### Finding the strain along [001] under uniaxial stress that gives HfC (rock salt) a chosen density

The task here is to find the strain along [001] under uniaxial stress that brings the density of HfC (rock salt) to 13.012 g/cm³, with a tolerance of 0.020 g/cm³. The answer comes from calculations with PBEsol using SIESTA. Calculations are available only at the following settings: -2, -1, 0, +1 and +2 %.

Our starting point is 0 %, which gives 12.922 g/cm³. The value so far is too low. Since stretching a crystal usually lowers its density, the next setting should lie on the side this indicates, so we try −1 %. It gives 13.009 g/cm³. This lies close enough to the target, and we stop here.